## Finding the pressure that gives NaNbSO2 (P4/mmm) the wanted mean nearest-neighbour distance

For NaNbSO2 (P4/mmm), the task is to tune the pressure until the mean nearest-neighbour distance is 2.1658 Å to within 0.0040 Å. The calculations were done with PBEsol in the unnamed code. We can only run at 0, 5, 10, 15 and 20 GPa, which means the closest match among those is the best we can report.

The first run, at 0 GPa, gives 2.2245 Å. The value so far is too high. Since pressure usually brings the atoms closer together, the next setting to try is 5 GPa, which gave 2.2013 Å. Going by a straight line through the previous two points, the target should be near 12.7 GPa. At 15 GPa, the nearest setting on offer, the result is 2.1637 Å. That's within the tolerance, so the search is done.

For reference, this table lists every run from above in the order they were done.

```
pressure (GPa)  mean nearest-neighbour distance (Å)
0                                            2.2245
5                                            2.2013
15                                           2.1637
```